PBEsol0 calculations in PySCF are run on 11 crystals that contain tellurium, one at a time, until one shows a minimum direct gap of 0.5 eV within 0.1 eV. The calculations start from structures that had already been relaxed with PBE. The mean atomic mass of each candidate is already known:

```
candidate,structure,mean atomic mass (u)
Tl3SbTe3,R3m,160
Pb2TeSe,R-3m,155
Li2CuTeS3I,Cm,54
SnPbTe2,R-3m,145
GeTe,R3m,100
CuAg2TeS3Cl,Cm,67
HgTe,zinc blende,164
Li3SbTe4,P-43m,82
SnTe,rock salt,123
Pb2TeSe,P3m1,155
Zn2TeSe,P3m1,84
```

In earlier results on crystals that contain tellurium, the minimum direct gap was mostly smaller for those with a higher mean atomic mass. This trend guides the choice.

We begin with Li2CuTeS3I. Its minimum direct gap comes out as 2.9 eV.

The last result is above the target, so HgTe follows, whose mean atomic mass of 164 u is higher. It yields 0.5 eV.

This is the crystal the search was looking for. It took two runs.